To find the pressure at which Na2YAuCl6 (Fm-3m) has an effective hole mass of 0.78 mₑ (within 0.02 mₑ), I ran PBE calculations in ABINIT. The set of possible settings is fixed: 0, 2, 4 and 6 GPa.

I started at 0 GPa, which gives 0.83 mₑ.

The first result, taken at the outermost setting, exceeded the target. The search can only move one way from there, so 2 GPa followed, giving 0.75 mₑ. There is no setting between 0 GPa and 2 GPa, and the target of 0.78 mₑ sits between their results without either being within the tolerance. The closest is 2 GPa, giving 0.75 mₑ. A linear estimate for the target is about 1.2 GPa.